Searching among films that contain cadmium for a crystal with a given ionisation energy

Here I look among 11 films that contain cadmium for one with an ionisation energy of 6.010 eV within 0.030 eV, calculating each candidate in turn with PBEsol in Quantum ESPRESSO. Here is the band gap of each candidate as known from earlier calculations.

```
candidate           crystal structure                     film  band gap (eV)
MgZnCd3Te5(11-20)                 R3m                    6.8 Å          1.695
CdSe2O5(001)                     C2/c                    7.8 Å          3.117
CdSe(10-10)                         –  15 Å, Se at the surface          0.977
ZnCd3Se4(11-20)                  P3m1                   10.5 Å          1.436
MgCd4Te2Se3(11-20)                R3m                    4.4 Å          2.084
CdHg2Te3(010)                    Imm2                    6.9 Å          1.005
Cd2SeS(11-20)                       –   8 Å, Se at the surface          1.783
Mg4CdS5(100)                    I-4m2                    6.0 Å          2.577
Mg2Cd2HgS5(11-20)                 R3m                    8.2 Å          1.753
ZnCdAsI(11-20)                    R3m                    8.9 Å          1.341
MgZnCdTe3(10-10)               P6_3mc                    7.7 Å          1.654
```

Among films that contain cadmium, a larger band gap has mostly gone with a higher ionisation energy in earlier results, and this guides my choice. For Cd2SeS(11-20), my first candidate, I obtain 5.949 eV. The value is too low, so the next candidate is MgCd4Te2Se3(11-20), with a larger band gap of 2.084 eV. It yields 5.675 eV. The result for MgCd4Te2Se3(11-20) moved away from the target, against the rule of thumb. So the band gap is not all that counts, and I continue the search. Since that falls short, I pick Mg4CdS5(100), with the larger band gap of 2.577 eV. Its result is 5.995 eV. Answer: Mg4CdS5(100). Its value of 5.995 eV meets the target after three runs.